At which biaxial strain in the (111) plane does the volume per atom of AlP (zinc blende) reach 20.00 Å³ within 0.04 Å³? Determined by calculations with r2SCAN in VASP 6.6.1. The available settings are limited to -2.4, -1.6, -0.8 and 0 %.

At 0 % the value is 20.48 Å³. The result is too high, and stretching a crystal usually gives it more volume. The search therefore continues with -1.6 %, giving 20.00 Å³. The search is complete after two runs, as this result lies within tolerance.